Here we have 12 crystals that contain scandium, and we want the one whose density of states near the Fermi level is 1.073 states/eV per atom, give or take 0.030 states/eV per atom. The density of states near the Fermi level of each candidate gets calculated with PBEsol in GPAW, one after the other. Here is the mean nearest-neighbour distance for every candidate, taken from earlier calculations:

```
candidate    structure  mean nearest-neighbour distance (Å)
Sc2CoSnO6        P-6m2                               2.0127
ScB2            P6/mmm                               2.0384
ScNbGa2         P4/mmm                               2.8499
ScNbBr2N2        P-6m2                               2.1860
ScZrNi3Ru3       P-4m2                               2.6482
ScPt5           P6/mmm                               2.6902
Li6LaSc           R-3m                               2.8923
ScPt3       Cu3Au type                               2.7956
LaSc            P4/mmm                               3.3663
Sc2V2CuPd       P4/mmm                               2.7219
Sc2Ta2Al3       P6/mmm                               2.7026
Sc3TlB           Pm-3m                               2.5060
```

Going by earlier results for crystals that contain scandium, those whose mean nearest-neighbour distance is larger mostly have a density of states near the Fermi level that is higher. That steers the next pick. First up is ScB2, at 0.306 states/eV per atom. Below the target. Next is ScNbGa2, whose mean nearest-neighbour distance is larger at 2.8499 Å, giving 0.684 states/eV per atom. This undershoots. The search turns to LaSc, whose mean nearest-neighbour distance is larger at 3.3663 Å. The result is 1.084 states/eV per atom. So the search is over, since this crystal is the one being looked for.